For LuAlO3 (C2/m), the pressure is sought at which the volume per atom comes to 11.232 Å³ (within 0.020 Å³). Calculations with PBE in VASP 6.6.1 were used for this. Apart from 0, 2, 4 and 6 GPa, no settings are accessible to the runs.

The first run, at 2 GPa, gives 11.543 Å³.

The value so far is too high. Since pressure lowers the volume per atom, the next run uses 6 GPa, which gives 11.234 Å³.

That lies within the tolerance, and no further runs were needed.